## HgCdSe2 (P3m1): setting the change in volume per atom by pressure

Goal of this search: a change in volume per atom of −4.1 % for HgCdSe2 (P3m1), with a tolerance of 0.3 %. The setting varied is pressure. Calculations use PBE in VASP. For this search, the available settings are 1, 2, 3 and 4 GPa. Values in between cannot be calculated.

The search begins at 4 GPa, with a result of −7.4 %. Because the first run sat at the end of the range and came out too low, only one side can be searched. 3 GPa is tried next. It yields −5.8 %.

The linear estimate from the last two runs is 1.9 GPa. Nearest to that is 2 GPa, which gives −4.1 %. This is within the tolerance. The search ends.